The aim was to find the pressure at which the mean nearest-neighbour distance of In4I2BrCl (Cm) reached 3.018 Å, within 0.001 Å. Each run was an LDA calculation in CP2K 2026.2. The calculations could be set up only at the following settings: 0, 0.5, 1 and 1.5 GPa.

The starting point was 0.5 GPa, where the value came out as 3.027 Å. The value so far was too high. Since pressure usually brings the atoms closer together, the next run used 1 GPa, which gave 3.018 Å. That value was close enough to 3.018 Å, and the search stopped there, having taken two runs.